**Matching the volume per atom of Si (P6_3/mmc) to a target through the strain along [11-20] under uniaxial stress**

At which strain along [11-20] under uniaxial stress does the volume per atom of Si (P6_3/mmc) reach 20.099 Å³, within 0.010 Å³? Calculations with PBEsol in ABINIT answer this. We can run at 0, +0.8, +1.6 and +2.4 % and at no other setting.

First result: 20.006 Å³, at 0 %. The value so far is too low. Since stretching a crystal usually gives it more volume, the next setting is +1.6 %, which gives 20.199 Å³. From a straight line through the last two runs, the estimate is +0.77 %. The run at +0.8 %, nearest to it, gives 20.103 Å³. This lies close enough to the target of 20.099 Å³, and the search is complete after three runs.

In order of execution, the runs were as follows.

```
strain (%),volume per atom (Å³)
0,20.006
1.6,20.199
0.8,20.103
```